The task is to find the biaxial strain in the (10-10) plane giving GeI3 (R-3) a band gap of 3.72 eV, to within 0.02 eV. Runs are done with G0W0@r2SCAN in VASP 6.6.1. All calculations use structures relaxed with HSE06+D3. Only the settings -3, -1.5, 0, +1.5 and +3 % are available for runs.

We start at 0 % and obtain 3.91 eV.

The value is too high. With one run the direction is unknown, so we try +3 %, which gives 4.06 eV.

The last two runs, joined by a straight line, point to about −3.8 %. The nearest setting available is −3 %, which gives 3.73 eV.

This is close enough to the target, and the search ends after three runs.